We look for the thickness of a film with (110) faces at which AlAu2 (I4/mmm) has a density of states near the Fermi level of 0.310 states/eV per atom. A deviation of up to 0.007 states/eV per atom is accepted. The calculations use PBE in SIESTA. The structures used here were not relaxed with the same method. Their relaxation had been done with LDA. Calculations are available only at 4.7, 7, 9.4 and 11.7 Å.

The first run is at 11.7 Å. It gives 0.235 states/eV per atom. The first run was made at a setting at one end of the range, and its value was too low, so only settings on one side remain. The next run therefore uses 9.4 Å, which gives 0.249 states/eV per atom.

The last step helped but did not go far enough. The next run, at 7 Å, goes further. It gives 0.312 states/eV per atom. This value is close enough to 0.310 states/eV per atom. The search ends after three runs.

All runs from this section appear in the table below. They are given in the order in which they were made.

| thickness (Å) | DOS within 0.2 eV of the Fermi level (states/eV per atom) |
|---|---|
| 11.7 | 0.235 |
| 9.4 | 0.249 |
| 7 | 0.312 |